**Searching point defects in crystals that contain chlorine for a given substitution energy**

The task in this entry is to find, among 14 point defects in crystals that contain chlorine, one whose substitution energy is 5.09 eV within 0.20 eV. Each candidate is calculated separately with PBEsol in GPAW. I list the change in volume per atom of each candidate as found in earlier calculations.

```json
[
  {"candidate": "Li2ZnCl4", "crystal structure": "spinel", "defect": "Te-doped, cell of 28 atoms", "change in volume (%)": 3.373},
  {"candidate": "Sr2H2BrCl", "crystal structure": "P4mm", "defect": "Se-doped, cell of 24 atoms", "change in volume (%)": 0.864},
  {"candidate": "RbKTiCl6", "crystal structure": "F-43m", "defect": "Sn-doped, cell of 36 atoms", "change in volume (%)": 1.668},
  {"candidate": "Ca2Br3Cl", "crystal structure": "Pm", "defect": "Bi-doped, cell of 24 atoms", "change in volume (%)": 0.920},
  {"candidate": "Rb2ICl", "crystal structure": "P4/mmm", "defect": "Te-doped, cell of 32 atoms", "change in volume (%)": 2.588},
  {"candidate": "CsCl", "crystal structure": "CsCl type", "defect": "Se-doped, cell of 32 atoms", "change in volume (%)": 1.101},
  {"candidate": "YZrHCl", "crystal structure": "R3m", "defect": "Bi-doped, cell of 28 atoms", "change in volume (%)": -0.562},
  {"candidate": "CsICl2", "crystal structure": "R-3m", "defect": "Se-doped, cell of 32 atoms", "change in volume (%)": -1.320},
  {"candidate": "LiCl", "crystal structure": "R-3m", "defect": "Pb-doped, +1% biaxial strain in the (111) plane, cell of 32 atoms", "change in volume (%)": 6.390},
  {"candidate": "CsRbAgSbCl6", "crystal structure": "F-43m", "defect": "As-doped, cell of 40 atoms", "change in volume (%)": -1.824},
  {"candidate": "Cs2ReCl6", "crystal structure": "Fm-3m", "defect": "W-doped, cell of 36 atoms", "change in volume (%)": 0.026},
  {"candidate": "Y2PCl3", "crystal structure": "P4/mmm", "defect": "Te-doped, cell of 24 atoms", "change in volume (%)": 3.043},
  {"candidate": "Cs3Sb2Cl9", "crystal structure": "P321", "defect": "As-doped, cell of 28 atoms", "change in volume (%)": -2.280},
  {"candidate": "K3BaSe2Cl", "crystal structure": "P4/mmm", "defect": "S-doped, cell of 28 atoms", "change in volume (%)": -0.201}
]
```

For point defects in crystals that contain chlorine, earlier results show that a higher substitution energy mostly comes with a larger change in volume per atom. This guides my choice among the candidates. I start with Se-doped CsCl and obtain 3.43 eV. The value falls short of the target. Next comes Te-doped Y2PCl3, with a larger change in volume per atom of 3.043 %, and it gives −0.88 eV. The result for Te-doped Y2PCl3 moved away from the target, against the rule of thumb, so change in volume per atom is not all that counts. I continue the search. Since the result lies below the target, I choose a candidate with a larger change in volume per atom. It is Pb-doped LiCl (6.390 %), and the result is 5.18 eV. This crystal meets the target of 5.09 eV, so the search ends here.